Among 11 crystals with the Heusler structure, we are looking for a minimum optical phonon frequency of 248 cm⁻¹, within 4 cm⁻¹, calculating one candidate after another with PBE in VASP 6.6.1.

Here is the volume per atom of every candidate, as found in earlier calculations.

| candidate | volume per atom (Å³) |
|---|---|
| LiGa2Ni | 13.0 |
| LiGa2Pd | 14.8 |
| Al2CoCu | 12.4 |
| TiZn2Pt | 14.7 |
| Mn2FeSi | 11.0 |
| AlGaNi2 | 12.2 |
| MnAg2Sn | 18.8 |
| LiGa2Pt | 14.7 |
| AgAuPb2 | 24.5 |
| InNi2Sn | 15.9 |
| Ru2SiGe | 13.3 |

We lean on earlier results for crystals with the Heusler structure, in which a larger volume per atom mostly goes together with a lower minimum optical phonon frequency. The first candidate is LiGa2Ni, and it gives 158 cm⁻¹. That is too low, so we moved to a crystal with a smaller volume per atom: Mn2FeSi, at 11.0 Å³. It gives 250 cm⁻¹. So this is the crystal we were looking for, and the search ends after two runs.